The aim was to identify, among 12 crystals that contain cobalt, a crystal whose mean nearest-neighbour distance equals 2.661 Å to within 0.010 Å. Calculations at the PBE level were run with Quantum ESPRESSO for one candidate at a time.

The mean atomic mass was available for every candidate in advance and is tabulated below.

| candidate | structure | mean atomic mass (u) |
|---|---|---|
| AlCo | WC type | 43.0 |
| Fe2Co2Ni3Pt | Pmm2 | 75.1 |
| Co6PbSb | P4/mmm | 85.3 |
| CoRuSi4 | P4/mmm | 45.4 |
| CoMo3 | R-3m | 86.7 |
| CoNiSiGe | Pmm2 | 54.6 |
| CoO | R-3m | 37.5 |
| MnFe2Co2Ni | P4/mmm | 57.2 |
| FeCoNi5Pt | P4/mmm | 75.4 |
| CoCu3 | P-6m2 | 62.4 |
| Fe3Co2Ni | P-3m1 | 57.3 |
| FeCo2 | P-3m1 | 57.9 |

Among crystals that contain cobalt, a higher mean atomic mass has mostly been found together with a larger mean nearest-neighbour distance in earlier results. The choice of the next candidate is guided by this.

1. The first candidate was Fe2Co2Ni3Pt, for which a mean nearest-neighbour distance of 2.513 Å was obtained.
2. A result below the target was obtained, so CoMo3 was selected, having a higher mean atomic mass of 86.7 u. The calculation gave 2.666 Å.

This crystal meets the tolerance and is recorded as the result of the search, which required two runs.